### Finding a wanted minimum direct gap among crystals that contain aluminium

Among 12 crystals that contain aluminium, one is sought whose minimum direct gap equals 2.85 eV within 0.10 eV. Each candidate is calculated in turn with HSE06 in VASP. All structures had first been relaxed using PBEsol, and these calculations start from the relaxed geometries.

Each candidate's mean atomic mass is known beforehand and appears in the following table.

```
candidate    structure  mean atomic mass (u)
Sc2AlN3           Immm                    26
ScAlBi2O6       P4/mmm                    59
Al2SiO5           Pnma                    20
AlInSbAs           R3m                    85
Al2InBN4          P3m1                    29
YAl3N4           Pm-3m                    28
Ba2TaAlO6       P4/mmm                    58
AlIn3Sb3P          R3m                    96
ScAlIn2O6           R3                    40
Al3Ga3As4P2         Cm                    54
AlGa2SbAs2        Imm2                    73
Al3InAs4            Cm                    62
```

Earlier results for crystals that contain aluminium indicate that the mean atomic mass and the minimum direct gap mostly move in opposite directions. Candidates with a higher mean atomic mass are therefore expected to have a smaller minimum direct gap. For the first candidate, AlGa2SbAs2, the calculated minimum direct gap is 1.26 eV. Since the result is below the target, a crystal with a lower mean atomic mass is chosen next. This is Al3Ga3As4P2, whose mean atomic mass is 54 u, and its result is 2.01 eV. From the last two results, a linear estimate puts the target at a mean atomic mass of about 33 u. The best match among the remaining candidates is Al2InBN4, with 29 u. It gives 2.27 eV. Because the last result is too low, the search moves to a crystal with a lower mean atomic mass, namely Al2SiO5 (20 u). The result is 7.23 eV. The last two results, joined by a straight line, indicate a mean atomic mass of about 28 u. The next candidate is therefore YAl3N4, whose mean atomic mass of 28 u is closest, and the calculation gives 2.80 eV. Since this result is within the tolerance of the target value, the search among the candidates is complete.